At which share of Al replaced by In does the volume per atom of ScAl3O6 (R3) come to 12.5 Å³, within 0.2 Å³? This is answered with PBEsol in VASP. Runs are available only at 0, 33.3, 66.7 and 100 %.

The first run, at 33.3 %, gives 10.3 Å³.

The result is too low, but one run cannot show which way to move. A second run at 100 % gives 12.5 Å³.

The result is close enough to the target. The search took two runs.